The task is to find the biaxial strain in the (0001) plane at which the mean nearest-neighbour distance of Ba3Si6N4O9 (P3) reaches 1.8001 Å, within 0.0010 Å. This is answered by calculations with SevenNet-l3i5 in SevenNet. A run may be performed at each of the settings -3, -1.5, 0, +1.5 and +3 %, but at no other setting.

A first run is made at -3 %. It gives 1.7902 Å. The result so far is too low, and since stretching a crystal usually moves its atoms apart, the setting -1.5 % is the appropriate next step. It gives 1.7949 Å.

A linear estimate from the last two results places the target at about +0.2 %. The closest setting available, 0 %, gives 1.8002 Å. The target is thus met within the tolerance, and the search concludes after three runs.